This section determines, by r2SCAN calculations in the unnamed code, the biaxial strain in the (001) plane for which the mean nearest-neighbour distance of NbVN2 (Pmm2) is 2.1440 Å, within 0.0010 Å. The admissible settings for a run are limited to -0.8, 0, +0.8 and +1.6 %.

The first run, at 0 %, gives 2.1295 Å. At this stage the result was too low. It is known that stretching a crystal usually moves its atoms apart. Accordingly, the search moved to +0.8 %, where the calculated value was 2.1371 Å. Drawing a straight line through the two latest results gives about +1.53 % for the target. The run is made at +1.6 %, the nearest available setting, and yields 2.1438 Å. This result lies within the tolerance, and the search ended.